## Finding a crystal with the wanted formation energy among crystals of three elements

Out of 15 crystals of three elements, I wanted one whose formation energy came to -2.09 eV/atom within 0.10 eV/atom. I ran PBEsol calculations in SIESTA, one candidate after another.

For each candidate, the mean nearest-neighbour distance from earlier calculations is shown in the table.

```
candidate  structure  mean nearest-neighbour distance (Å)
NbAu3Se4       P-43m                                2.558
LaYO3           P3m1                                2.312
YCuO2           R-3m                                1.931
BiPO4           Cmmm                                1.828
Na5LiS3         Imm2                                2.708
Hf3SnO8         Pmmm                                2.183
Zn2CuO3       P6_3mc                                1.957
MgZnO2          Cmmm                                1.953
Na6CO          P-6m2                                2.527
Zn3Te2Se        P3m1                                2.525
NiAgAu2        F-43m                                2.713
Sr5AlAg4      P4/mmm                                3.292
W2SiC          P-6m2                                2.292
VMoO5           I4mm                                1.807
GaInSb2          R3m                                2.711
```

Earlier results for crystals of three elements showed that those with a larger mean nearest-neighbour distance mostly had a higher formation energy, so I used that to guide the choice. I started with Na6CO, which gave 0.12 eV/atom. That was too high, so I took a crystal with a smaller mean nearest-neighbour distance next: VMoO5, with a mean nearest-neighbour distance of 1.807 Å. It gave -2.08 eV/atom. Since that was close enough to -2.09 eV/atom, this crystal was the one sought.